In this exercise we search among 13 films that contain boron for one whose minimum direct gap is 0.4 eV within 0.1 eV. Each candidate is calculated in turn with PBEsol in VASP.

From earlier calculations we have the mean nearest-neighbour distance for each candidate. These values are shown below.

```
candidate	crystal structure	film	mean nearest-neighbour distance (Å)
GaBSbAs(11-20)	R3m	7.7 Å	2.188
LaBO3(010)	–	8 Å, O at the surface	1.568
GaB3P4C8(110)	–	11 Å, Ga at the surface	1.679
NaBF4(100)	Cmcm	3.4 Å	1.556
ScAl2B3N6(11-20)	–	9 Å, Sc at the surface	1.614
B3PN2(11-20)	P3m1	5.5 Å	1.512
AlBAs2(11-20)	R3m	9.2 Å	2.150
Al2B2SbAs3(010)	Cm	9.3 Å	2.193
Al4BSb5(100)	Imm2	8.4 Å	2.502
B10Sb2P3N5(11-20)	–	7 Å, Sb at the surface	1.650
BP(10-10)	wurtzite	5.5 Å	1.875
Al2InBP4(11-20)	P3m1	5.6 Å	2.214
TaBO4(110)	I4_1/amd	6.6 Å	1.577
```

For films that contain boron, earlier results indicate that mean nearest-neighbour distance and minimum direct gap mostly run against each other. A larger mean nearest-neighbour distance tends to mean a smaller value of minimum direct gap, and we let this steer the search.

Beginning with B10Sb2P3N5(11-20), we find 0.7 eV. We are above the target and therefore move to a larger mean nearest-neighbour distance. For GaB3P4C8(110), at 1.679 Å, we find 0.9 eV. This time the rule of thumb fails: GaB3P4C8(110) lies further from the target than before, so the mean nearest-neighbour distance cannot be all that counts. The search continues. Since the result is too high, we choose AlBAs2(11-20), whose mean nearest-neighbour distance of 2.150 Å is larger. The calculation gives 0.8 eV. This is too high, so we turn to a crystal with a larger mean nearest-neighbour distance: Al2B2SbAs3(010), whose mean nearest-neighbour distance is 2.193 Å. It gives 0.6 eV. Since the result is too high, we choose Al2InBP4(11-20), whose mean nearest-neighbour distance of 2.214 Å is larger. The calculation gives 0.4 eV. With this result the search ends, since the crystal matches the target of 0.4 eV.